Here is our question. At which pressure does the lattice parameter a of Li2NbBiO6 (P4/m) reach 5.2918 Å, within 0.0090 Å? We answer it with r2SCAN calculations in VASP. Keep in mind that only a few settings are available. They are 0, 4, 8 and 16 GPa.

First we try 0 GPa. We obtain 5.4797 Å. The current value is too high. Here the physics helps, since pressure usually shortens the lattice parameters. The next setting is therefore 4 GPa. It gives 5.4258 Å. A straight line through the two latest points crosses the target at roughly 13.9 GPa. So we go to 16 GPa, the nearest setting. This gives 5.2978 Å. That is what we wanted. The target of 5.2918 Å is reached within the tolerance, and the search ends after three runs.

Let us gather all the runs in one place. The table below shows them in the order they were made.

```
pressure (GPa)	a (Å)
0	5.4797
4	5.4258
16	5.2978
```